Finding the biaxial strain in the (110) plane that gives BAsO4 (I-4) a chosen density

Runs with LDA in CP2K are used to find the biaxial strain in the (110) plane that brings the density of BAsO4 (I-4) to 3.632 g/cm³, within 0.007 g/cm³. The choice is limited to 0, +1, +2 and +3 %, since runs are possible only there.

The first result, at 0 %, is 3.773 g/cm³.

The value so far is too high. Since stretching a crystal usually lowers its density, the next setting is +1 %, which gives 3.726 g/cm³.

A straight line through the last two runs reaches the target at about +3.0 %. The nearest available setting, +3 %, gives 3.635 g/cm³.

That lies close enough to the target of 3.632 g/cm³, and the search stops here.